At which biaxial strain in the (100) plane does FeCu2SnS4 (Fmm2) attain a mean nearest-neighbour distance of 2.2637 Å, within 0.0010 Å? The question was addressed by a series of LDA calculations in VASP 6.6.1. The runs are restricted to the settings 0, +1.5, +3 and +4.5 %.

Starting at 0 % gave 2.2440 Å. Because stretching a crystal usually moves its atoms apart, a result that is too low indicates on which side the next setting lies. +3 % was therefore run, giving 2.2635 Å. This lies within the tolerance, and the search was completed.